We're looking among 10 crystals of space group Cm for one with a band gap of 0.840 eV, to within 0.100 eV. We work through them one by one, using HSE06 in the unnamed code. All structures had already been relaxed with r2SCAN before these calculations. We start from the mean atomic mass of each candidate, which is already known:

```
candidate    mean atomic mass (u)
GeSn2TeSe3                   96.4
AlIn4Sb5                    109.5
WN                           98.9
In5As2P3                     81.7
Al6AsN5                      25.6
AlGa7N8                      39.2
Y2ScGa2InN6                  46.8
ZnGaAuSe3                    94.8
Si5Ge2Sn                     50.5
GaBP2                        35.6
```

Here's a helpful pattern: among crystals of space group Cm, the mean atomic mass and the band gap tend to move in opposite directions. A higher mean atomic mass mostly means a smaller band gap.

1. The first candidate is Y2ScGa2InN6, which gives 2.420 eV.
2. Too high. Next is ZnGaAuSe3, whose mean atomic mass is higher at 94.8 u, and it gives 0.428 eV.
3. A straight line through the last two results puts the target at a mean atomic mass of about 84.9 u. The closest remaining candidate is In5As2P3, at 81.7 u, and it gives 0.924 eV.

We can stop here. In5As2P3 has 0.924 eV, which meets the target of 0.840 eV, after three runs.